We ask at which pressure the static permittivity of V2O5 (Pmmn) reaches 20.01, within 0.08, and answer this with PBE+D3(BJ) calculations in VASP 6.6.1. Runs are available at 0, 0.5, 1 and 2 GPa and at no other settings.

Beginning at 0 GPa, we find 18.43. Because the first run was already at a limit of the range and came out too low, the remaining choices all fall on one side. 0.5 GPa was next in line and produced 19.02.

From a straight line through the last pair of results, the target should be reached near 1.34 GPa. The nearest setting available to us is 1 GPa, and it yields 19.48. The linear estimate based on the last two runs is about 1.58 GPa. Running at 2 GPa, the nearest setting on offer, gives 20.05. The run at 2 GPa gives 20.05, which meets the target, so we stop here after four runs.